Find the pressure for which the density of V2AlC (P6_3/mmc) equals 5.13 g/cm³, within 0.01 g/cm³. The calculations use PBEsol and run in GPAW 26.7.0. Only the following settings can be computed: 0, 3, 6, 9 and 12 GPa.

The first setting is 0 GPa. The value there is 4.97 g/cm³. The value so far is too low. We know that pressure raises the density. So the next setting is 6 GPa, on the side this points to. It gives 5.13 g/cm³. This value is close enough to the target of 5.13 g/cm³. The search stops here.